The task is to find, among 9 crystals that contain lead, a crystal with a formation energy of -0.942 eV/atom within 0.080 eV/atom. We use PBEsol in Quantum ESPRESSO and treat the candidates one by one. Previous calculations provide the mean nearest-neighbour distance of all candidates, and the following table summarizes them.

| candidate | structure | mean nearest-neighbour distance (Å) |
|---|---|---|
| GeSnPb2 | P-4m2 | 2.795 |
| PbAs2O6 | P-31m | 1.926 |
| WMoPb2O8 | I-4 | 1.922 |
| GeSn2Pb4C | P-4m2 | 2.647 |
| Ga2Pb | CdI2 type | 2.826 |
| IrPbAsP | P3m1 | 2.415 |
| PbO2 | Pbcn | 2.141 |
| BaFe2PbO6 | P4/mmm | 2.083 |
| Mg3PbSe4 | Pm-3m | 2.838 |

Earlier calculations on crystals that contain lead reveal a trend: the crystals with a larger mean nearest-neighbour distance mostly show a higher formation energy as well. The search follows this trend.

1. The first candidate is PbAs2O6, and its formation energy comes out as -1.307 eV/atom.
2. This result is too low, so we turn to a crystal with a larger mean nearest-neighbour distance: BaFe2PbO6, whose mean nearest-neighbour distance is 2.083 Å. It gives -1.630 eV/atom.
3. The rule of thumb fails for BaFe2PbO6, whose result lies further from the target. The mean nearest-neighbour distance therefore does not determine everything, and we carry on. We are below the target and move to IrPbAsP, whose mean nearest-neighbour distance of 2.415 Å is larger. This gives 0.050 eV/atom.
4. Drawing a straight line through the two latest results, we expect the target at a mean nearest-neighbour distance of roughly 2.219 Å. PbO2, with 2.141 Å, lies nearest among the rest. It yields -0.914 eV/atom.

With this crystal the search reaches its goal. It takes four runs in all.